The aim is to find the pressure at which the effective electron mass of H4C4NO (C2/c) equals 1.79 mₑ to within 0.04 mₑ. I use PBEsol+D3(BJ) calculations carried out with VASP 6.6.1. All structures were relaxed with r2SCAN+D3(BJ) prior to the calculations reported here. For this question I was limited to 0, 1.5, 3 and 4.5 GPa.

A first calculation at 0 GPa results in 2.34 mₑ. I began at an extreme of the setting range and obtained a value above the target. That left settings on one side only, and I continued with 3 GPa, which yielded 1.61 mₑ. The runs at 0 GPa and 3 GPa enclose the target. A run at 1.5 GPa in between yields 1.82 mₑ. The result agrees with 1.79 mₑ within the tolerance, which concluded the search. In total I made three runs. By interpolation between the runs, a value of exactly 1.79 mₑ corresponds to roughly 1.71 GPa.